# A set band gap sought among crystals of space group Cm

The question was which of 9 crystals of space group Cm came to a band gap of 2.771 eV, within 0.100 eV. Candidates were calculated one after the other with PBE0@PBE in GPAW. The crystal structures had been relaxed with PBEsol before these calculations. Before the runs, the mean atomic mass of all candidates was available, as follows.

```
candidate      mean atomic mass (u)
Mg6TeSe2S3                     44.0
Al3Ga2InAs2P4                  50.7
AlGa2InS6                      47.4
HfSiC2                         57.6
KPTeH2O3                       31.0
Ga2AsP                         61.3
GaIn2N3                        56.9
Si3Sn2                         64.3
Mg2SiGeO6                      24.5
```

Earlier results for crystals of space group Cm showed that those with a higher mean atomic mass mostly had a smaller band gap. This guided the choice of candidates.

Run 1 was on HfSiC2. The band gap came to 2.191 eV.

Since the value was too low, the next candidate needed a lower mean atomic mass. GaIn2N3, at 56.9 u, was run and gave 1.746 eV.

For GaIn2N3, the result moved away from the target, against the expected trend. The mean atomic mass alone did not settle it. The search was continued. To bring the value up toward the target, a lower mean atomic mass was tried: AlGa2InS6, at 47.4 u, which gave 2.746 eV.

The run on AlGa2InS6 gave 2.746 eV, which met the target of 2.771 eV. Search complete after three runs.